**The band gap of crystals of space group C222 and the selection of a candidate**

To find which of 10 crystals of space group C222 reaches a band gap of 3.28 eV within 0.10 eV, the candidates are calculated one by one with optB86b-vdW in VASP 6.6.1. Structural relaxation had already been done with PBEsol, and the calculations use those structures.

Already known for all candidates, the mean atomic mass is collected in the table below.

```
candidate    mean atomic mass (u)
AuPtSn8                       134
Ti2SnO6                        34
Si2GeO6                        25
Si4GeSnO12                     28
Sn9Pb3O16                      69
WMo2Si6                        60
Ge2SnO6                        40
SnC2O6                         27
HfTa2Si4Ge2                    89
Cr2MoSi6                       41
```

The choice of the next candidate draws on earlier results for crystals of space group C222: there, a higher mean atomic mass mostly accompanies a smaller band gap. Starting with Sn9Pb3O16, the calculation gives 0.30 eV. With the value too low, Si2GeO6 follows, having a lower mean atomic mass of 25 u. It gives 4.62 eV. According to a linear estimate from the last two results, the target lies at a mean atomic mass of about 39 u. Among those left, Ge2SnO6 is nearest (40 u) and gives 2.59 eV. From a straight line through the last two points, a mean atomic mass of about 35 u should meet the target. The nearest candidate left is Ti2SnO6, at 34 u, giving 3.53 eV. Taken together, the four runs narrow the expected mean atomic mass of the wanted crystal to the range between 34 u and 40 u, with 3.28 eV as the aim. None of the candidates not yet tried lies in that range, so the search stops here. The closest value obtained was 3.53 eV, for Ti2SnO6.